Candidates: 10 crystals of space group Pm. Target: a density of 3.44 g/cm³, within 0.20 g/cm³. Method WC, code SIESTA 5.4.2, one candidate per run. The mean atomic mass of each candidate is already known and is listed below.

| candidate | mean atomic mass (u) |
|---|---|
| ZrHf2SiO8 | 50 |
| Ti3Si3N8 | 24 |
| Si7Ge9 | 53 |
| Co2Pt2Si3Ge | 83 |
| CoPt3B4 | 86 |
| MgZn2CdO4 | 41 |
| Zr3Si3N8 | 34 |
| ZrHfGe2O8 | 45 |
| Ni2Pd2Si3Ge | 61 |
| NiPdSiGe | 66 |

For crystals of space group Pm, previous results link a higher mean atomic mass to a higher density in most cases, which informs the next choice.

Starting with ZrHf2SiO8 gives a density of 7.36 g/cm³.

This is too high, so the next candidate has a lower mean atomic mass: Ti3Si3N8, with 24 u. It gives 3.35 g/cm³.

This crystal meets the criterion, so no further candidates are checked.